Of 12 films with (100) faces that contain silicon, one is sought whose work function is 4.67 eV, within 0.05 eV. Runs use PBE in VASP 6.6.1, one candidate after another.

The table lists the mean nearest-neighbour distance for each candidate, taken from earlier calculations.

| candidate | crystal structure | film | mean nearest-neighbour distance (Å) |
|---|---|---|---|
| YTiSi(100) | P4/nmm | 6.1 Å | 2.7159 |
| TiNbSi2(100) | Immm | 3.6 Å | 2.5412 |
| Zr2TiNbSi4(100) | – | 8 Å, Nb at the surface | 2.5130 |
| Zr2HfTiSi4(100) | – | 8 Å, Hf at the surface | 2.5258 |
| NiSi(100) | Pnma | 7.8 Å | 2.2841 |
| NiPdSi2(100) | Pmn2_1 | 10.2 Å | 2.3187 |
| ZrTiCoSi2(100) | I-4m2 | 5.7 Å | 2.4621 |
| PdPtSi2(100) | Pmn2_1 | 7.2 Å | 2.3953 |
| SrCdSi3(100) | I4mm | 4.6 Å | 2.6635 |
| LiYAlSi2(100) | Imm2 | 8.1 Å | 2.6067 |
| TiCoSi(100) | Pnma | 9.2 Å | 2.3408 |
| NbWSi4(100) | C2/m | 16.1 Å | 2.6010 |

Among films with (100) faces that contain silicon, a larger mean nearest-neighbour distance has mostly gone with a smaller work function in earlier results. The search uses this as a guide, within films with (100) faces that contain silicon.

For Zr2HfTiSi4(100), the first candidate, the work function is 3.54 eV.

The result falls short. Choosing a smaller mean nearest-neighbour distance leads to NiSi(100) (2.2841 Å), which gives 4.84 eV.

Linear estimate from the last two results: a mean nearest-neighbour distance of about 2.3157 Å. The closest remaining candidate is NiPdSi2(100), at 2.3187 Å. It gives 4.65 eV.

This crystal is the one sought. The search is complete after three runs.